**Setting the mean nearest-neighbour distance of InAgO2 (R-3m) through the share of In replaced by Bi**

Calculations with MACE-MPA-0 in MACE 0.3.16 are used to find the share of In replaced by Bi that brings the mean nearest-neighbour distance of InAgO2 (R-3m) to 2.152 Å, within 0.001 Å. Calculations are available only at the following settings: 0, 33.3, 66.7 and 100 %.

The search begins at 33.3 %, with a result of 2.155 Å. Since the value is too high and its trend unknown, a second run is made at 66.7 %. It yields 2.158 Å.

The last step went the wrong way, so the next run is on the other side, at 0 %. It gives 2.152 Å. The result meets the target of 2.152 Å within the tolerance, so no further run is needed. The search took three runs.